**Finding a crystal with a chosen formation energy among crystals of space group Pm**

We have 12 crystals of space group Pm. We want one with a formation energy of -0.343 eV/atom, give or take 0.080 eV/atom. Each candidate is calculated in turn with LDA in VASP 6.6.1.

The mean atomic mass is available for all candidates:

| candidate | mean atomic mass (u) |
|---|---|
| ScAl2GaN4 | 28.08 |
| HfSi2N4 | 41.53 |
| YSc6AlN8 | 31.11 |
| Al2In2As3N | 65.30 |
| HfSi4GeN8 | 33.97 |
| Ta2VPO10 | 43.13 |
| GaSb7As8 | 95.09 |
| CoNiSiGe | 54.59 |
| NbNi4Ge3 | 68.20 |
| NiCu3Ag2Sn2 | 87.81 |
| Ta2W3C2N3 | 97.95 |
| Ti2NiPtSi4 | 57.73 |

The trend holds within crystals of space group Pm. Earlier results link a higher mean atomic mass to a higher formation energy in most cases. So the mean atomic mass guides the choice.

We start with GaSb7As8. The result is 0.001 eV/atom.

We are above the target. We pick a crystal with a lower mean atomic mass. That is NiCu3Ag2Sn2, with 87.81 u, and it gives -0.002 eV/atom.

The last result is too high. So the next candidate has a lower mean atomic mass: Al2In2As3N, at 65.30 u. It gives -0.344 eV/atom.

This is the crystal we wanted. No further candidates are needed.